At which biaxial strain in the (001) plane does the minimum direct gap of Cu2O (Pn-3m) reach 0.381 eV, within 0.010 eV? Calculations with LDA in FLEUR answer this. The geometry of each crystal was taken from a previous relaxation with PBE. Only the settings 0, +1.5, +3 and +4.5 % are available for the runs, so the answer has to be one of these.

The search begins with a run at 0 %, which gives 0.460 eV.

Next comes +1.5 %, which gives 0.388 eV. It is chosen because the first run, made at the extreme setting, gave a value that was too high, so only settings on the opposite side are left to try. The search is therefore complete after two runs, with the result within the tolerance.